Here we look for a pressure that brings the lattice parameter a of Al5CuAg4 (P-6m2) to 2.9030 Å. The tolerance is 0.0030 Å. The runs use PET-OMat-S in UPET 0.3.1. Pick from 0, 1.5, 3 and 4.5 GPa. Those are the only settings we can run.

We start at 0 GPa. The result is 2.9276 Å. With the value too high, we look to what we know: pressure usually shortens the lattice parameters. This points to 3 GPa, which gives 2.8959 Å. The results at 0 GPa and 3 GPa fall on either side of the target. We try 1.5 GPa, which lies between them, and get 2.9117 Å. The target of 2.9030 Å is bracketed by 1.5 GPa and 3 GPa, which are neighbouring settings. Both results still fall outside the tolerance. We report 3 GPa as the closest, with 2.8959 Å. If we draw a straight line between the two results, the target sits at about 2.3 GPa.